# Which of the crystals that contain scandium has the wanted transverse speed of sound

The aim is to find, among 9 crystals that contain scandium, one with a transverse speed of sound of 3.26 km/s, within 0.10 km/s. Candidates are calculated one at a time with SevenNet-0 in SevenNet.

From earlier calculations, the mean nearest-neighbour distance is known for every candidate:

```json
[
  {"candidate": "ScGaAu2S4 (P-3m1)", "mean nearest-neighbour distance (Å)": 2.38},
  {"candidate": "YSc4N5 (R-3m)", "mean nearest-neighbour distance (Å)": 2.29},
  {"candidate": "ScInSe2 (R3m)", "mean nearest-neighbour distance (Å)": 2.86},
  {"candidate": "ScInO3 (C2/m)", "mean nearest-neighbour distance (Å)": 2.07},
  {"candidate": "LuScTe2 (R-3m)", "mean nearest-neighbour distance (Å)": 2.96},
  {"candidate": "ScPt (CsCl type)", "mean nearest-neighbour distance (Å)": 2.86},
  {"candidate": "Sc7AlN8 (C2/m)", "mean nearest-neighbour distance (Å)": 2.20},
  {"candidate": "NaScF4 (R-3m)", "mean nearest-neighbour distance (Å)": 2.15},
  {"candidate": "ScAl2SbO6 (R3)", "mean nearest-neighbour distance (Å)": 1.96}
]
```

For crystals that contain scandium, earlier results indicate that the transverse speed of sound is mostly lower where the mean nearest-neighbour distance is larger, which informs the choice of candidate. Starting with Sc7AlN8, the transverse speed of sound comes out as 5.00 km/s. ScInSe2 follows, as its mean nearest-neighbour distance of 2.86 Å is larger and the last result was too high. The result is 1.72 km/s. ScGaAu2S4 follows, as its mean nearest-neighbour distance of 2.38 Å is smaller and the last result was too low. The result is 1.78 km/s. Too low. Next comes YSc4N5, whose mean nearest-neighbour distance is smaller at 2.29 Å, and it gives 4.68 km/s. The search ends without a match. Based on the results so far and the rule guiding the search, the wanted crystal should have a mean nearest-neighbour distance between 2.29 Å and 2.38 Å, but none of the untried candidates falls in that range. The closest result was that of YSc4N5, at 4.68 km/s.